Maximum zone-centre phonon frequency without LO shift across crystals of 5 elements

Question: which of 11 crystals of 5 elements has a maximum zone-centre phonon frequency without LO shift of 420.1 cm⁻¹, within 20.0 cm⁻¹? We calculate the maximum zone-centre phonon frequency without LO shift one candidate at a time, using SevenNet-l3i5 in SevenNet.

The table below shows the mean nearest-neighbour distance for each candidate. These values come from earlier calculations.

```json
[
  {"candidate": "BaCa3Nb2Al2O12 (I4mm)", "mean nearest-neighbour distance (Å)": 2.0795},
  {"candidate": "BaLaAgTeO6 (F-43m)", "mean nearest-neighbour distance (Å)": 2.1871},
  {"candidate": "KCaZrBiO6 (F-43m)", "mean nearest-neighbour distance (Å)": 2.2664},
  {"candidate": "Ca6Ti2CoPdO12 (R32)", "mean nearest-neighbour distance (Å)": 2.1007},
  {"candidate": "BaSrZrPbO6 (F-43m)", "mean nearest-neighbour distance (Å)": 2.2878},
  {"candidate": "Sr2Au2SeSF2 (P4mm)", "mean nearest-neighbour distance (Å)": 2.6383},
  {"candidate": "LaScAlInO6 (I-4)", "mean nearest-neighbour distance (Å)": 2.0172},
  {"candidate": "Ca2LiLaTi4O12 (I4/mmm)", "mean nearest-neighbour distance (Å)": 2.0985},
  {"candidate": "ZrHfNb2VN5 (Imm2)", "mean nearest-neighbour distance (Å)": 2.1638},
  {"candidate": "NaZnCO3F (P-6m2)", "mean nearest-neighbour distance (Å)": 1.6580},
  {"candidate": "Al8CoRh2IrRu4 (Cmmm)", "mean nearest-neighbour distance (Å)": 2.5827}
]
```

We pick candidates using earlier results for crystals of 5 elements. In that group, a larger mean nearest-neighbour distance mostly means a lower maximum zone-centre phonon frequency without LO shift. First up is ZrHfNb2VN5, with a maximum zone-centre phonon frequency without LO shift of 577.0 cm⁻¹. Since the value is too high, we look for a larger mean nearest-neighbour distance. BaSrZrPbO6 has 2.2878 Å. It gives 748.0 cm⁻¹. The result for BaSrZrPbO6 does not follow the trend. The mean nearest-neighbour distance is not the only thing that counts. Since the value is too high, we look for a larger mean nearest-neighbour distance. Al8CoRh2IrRu4 has 2.5827 Å. It gives 413.8 cm⁻¹. This crystal meets the target of 420.1 cm⁻¹ within the tolerance. We stop here, after three runs.